### Crystals that contain iron: search for a given longitudinal speed of sound

Among 13 crystals that contain iron, we looked for a longitudinal speed of sound of 6.43 km/s to within 0.10 km/s, calculating one candidate at a time with MACE-MPA-0 in MACE 0.3.16. The table below lists the mean nearest-neighbour distance of each candidate, taken from earlier calculations.

```
candidate,mean nearest-neighbour distance (Å)
Fe3CoB4 (Imm2),1.9476
Fe3Pd4Pt (P4/mmm),2.7195
MnFeCo3Ni3 (P4mm),2.5001
FePdSi2 (P2_1),2.3500
FeCo2NiB4 (Pm),1.9589
Mn2CdFe4Sn (R-3m),2.5790
FeMoSi2 (P2_1),2.3407
AlIn2Fe3Co6 (Immm),2.4827
Fe2NiPt (R3m),2.5563
FeCo4Ni3 (P-4m2),2.4938
FeNi3 (Cu3Au type),2.5084
Mn2ZnFeC (P4/mmm),2.0741
MnFePdSi (F-43m),2.5437
```

Earlier results had shown that, for crystals that contain iron, the mean nearest-neighbour distance and longitudinal speed of sound mostly move in opposite directions, a larger mean nearest-neighbour distance going with a lower longitudinal speed of sound. This informed the choice. For FeCo4Ni3, the first candidate, the result was 6.16 km/s. Too low. The next candidate, AlIn2Fe3Co6, had a smaller mean nearest-neighbour distance of 2.4827 Å and came out at 5.82 km/s. The result of AlIn2Fe3Co6 moved away from the target despite its mean nearest-neighbour distance, so the rule of thumb did not hold here. We continued. Since the result was too low, we chose FeMoSi2, with a smaller mean nearest-neighbour distance (2.3407 Å). Its result was 6.62 km/s. A linear estimate gave about 2.3744 Å for the mean nearest-neighbour distance. The closest candidate left was FePdSi2, with 2.3500 Å, and it came out at 6.34 km/s. This was the crystal we were looking for, so the search ended after four runs.